At which biaxial strain in the (001) plane does the strain normal to the plane of CuAu3Sn4 (C2/m) come to -1.076 %, within 0.200 %? This is determined here by calculations with PBEsol, carried out in VASP 6.6.1. Runs can be performed at -2, -1, +1 and +2 %, and at no settings in between.

At -1 %, the first calculation gives a value of 1.231 %. At this point the result is too high. It is known that a crystal that is stretched in a plane usually gets thinner across it. This points the search toward +2 %, where the value is -2.192 %.

From the last two runs, a linear estimate puts the target at about +1.0 %. The closest setting available is +1 %, and there the result is -1.120 %. That value is close enough to the target of -1.076 %, and no further runs are needed.